Finding the share of Si replaced by Bi that gives Si2N2O (Cmc2_1) the wanted lattice parameter c

The goal is a lattice parameter c of 4.9622 Å for Si2N2O (Cmc2_1), within 0.0040 Å. We vary the share of Si replaced by Bi and calculate each setting with PET-OMat-S in UPET 0.3.1. We pick the answer from 0, 8.33, 12.5 and 25 %, because those are the only settings we can run.

We start at 12.5 % and get 4.9746 Å.

Since the value is too high and one point gives no direction, we add a run at 8.33 %, which yields 4.9548 Å.

Between 8.33 % and 12.5 % there is no further setting to try, and neither result falls within the tolerance of the target. The best we have is 8.33 %, which gives 4.9548 Å. Interpolating linearly, 4.9622 Å would lie at about 9.9 %.